LiGaSi (half-Heusler): determination of the share of Si replaced by Ge required for a specified longitudinal speed of sound

This memo sets out a search for the share of Si replaced by Ge giving LiGaSi (half-Heusler) a longitudinal speed of sound of 4.79 km/s within 0.06 km/s, using PBEsol calculations in GPAW 26.7.0. For this study, calculations are possible at 0, 25, 50, 75 and 100 % and at no other setting.

We began at 50 %, which gives 5.32 km/s. Too high, and the direction is not yet known, so a second point was taken at 75 %, giving 5.02 km/s. Drawing a straight line through the two most recent results puts the target near 94 %. At 100 %, the closest available setting, the result is 4.76 km/s. That is close enough to the target, and the search stops at this point.